# Screening crystals that contain nickel for a target mean nearest-neighbour distance

Which of 12 crystals that contain nickel has a mean nearest-neighbour distance of 2.376 Å? A deviation of up to 0.010 Å is accepted. The mean nearest-neighbour distance is computed with revPBE in GPAW, for one crystal after another. Each candidate's mean atomic mass is available before the search starts. The values are as follows.

| candidate | mean atomic mass (u) |
|---|---|
| TaNiSi (half-Heusler) | 89.2 |
| Ni2PdSn (F-43m) | 85.6 |
| AlNi (Amm2) | 42.8 |
| InNi2 (P6_3/mmc) | 77.4 |
| ZrNiSn (half-Heusler) | 89.5 |
| NiSi2 (fluorite) | 38.3 |
| NiPtSi (half-Heusler) | 94.0 |
| Ni2AuSn (F-43m) | 108.3 |
| AlNi (CsCl type) | 42.8 |
| AlNi (R-3m) | 42.8 |
| YNiBi (half-Heusler) | 118.9 |
| MgNi3C (Pm-3m) | 42.5 |

In earlier results for crystals that contain nickel, the mean atomic mass and the mean nearest-neighbour distance mostly rise together. Candidates with a higher mean atomic mass are therefore expected to have a larger mean nearest-neighbour distance. This guides the choice.

The search begins with YNiBi, which gives a mean nearest-neighbour distance of 2.826 Å. Since the value is too high, the next crystal needs a lower mean atomic mass. AlNi (Amm2) has a mean atomic mass of 42.8 u. Its calculated value is 2.487 Å. This result is too high. The next candidate therefore has a lower mean atomic mass. It is NiSi2, with a mean atomic mass of 38.3 u. Its result is 2.370 Å. This crystal meets the tolerance. The search among candidates is complete.